Goal: a minimum direct gap of 1.115 eV, within 0.040 eV, among 16 crystals that contain selenium. One candidate per run, calculated with rev-vdW-DF2 in Quantum ESPRESSO. Earlier calculations give the mean nearest-neighbour distance of each candidate:

| candidate | structure | mean nearest-neighbour distance (Å) |
|---|---|---|
| Ge2BiSbSe5 | P3m1 | 2.828 |
| Mo3TeSe5 | Cm | 2.556 |
| W2Mo2SeS7 | P3m1 | 2.425 |
| GePbSeS | Pmn2_1 | 2.730 |
| WMoSe4 | Pmma | 2.539 |
| W2Te3Se | P-6m2 | 2.674 |
| HfSeS | R3m | 2.607 |
| Pb3Te2Se | P-3m1 | 3.179 |
| PdPtSe4 | P2_1/c | 2.443 |
| WMo2Se2S4 | P3m1 | 2.443 |
| BSe | P-3m1 | 1.892 |
| Ge2Bi2Se5 | P-3m1 | 2.846 |
| WTeSe | P3m1 | 2.624 |
| GaIn5Se4S2 | Cm | 2.575 |
| CdSe | zinc blende | 2.665 |
| HfSnSeS3 | P3m1 | 2.591 |

Among crystals that contain selenium, earlier results show that a larger mean nearest-neighbour distance mostly goes with a smaller minimum direct gap. This guides the choice of candidates.

Pb3Te2Se comes first and gives 0.671 eV.

The result lies below the target, so the search moves to a smaller mean nearest-neighbour distance. Ge2Bi2Se5, at 2.846 Å, gives 0.322 eV.

Against the rule of thumb, Ge2Bi2Se5 moved the result away from the target. Mean nearest-neighbour distance alone does not decide, and the search goes on. To raise the result, WMoSe4 is tried, with a smaller mean nearest-neighbour distance of 2.539 Å. It gives 1.126 eV.

With this crystal the target 1.115 eV is met, and the search ends after three runs.